A target density of 8.9 g/cm³, with a tolerance of 0.1 g/cm³, is set for FeCo (CsCl type). The required pressure is located by calculations with r2SCAN in VASP. Runs are possible only at the following settings: 0, 5, 10 and 15 GPa.

At 0 GPa, a value of 8.4 g/cm³ is obtained in the first run. The value obtained so far is too low. Since pressure raises the density, 10 GPa was run next, and 8.7 g/cm³ was obtained. A straight line through the last two runs reaches the target at about 16.7 GPa. The nearest available setting, 15 GPa, gives 8.9 g/cm³. The result is close enough to 8.9 g/cm³, so the search is ended. In total, three runs were made.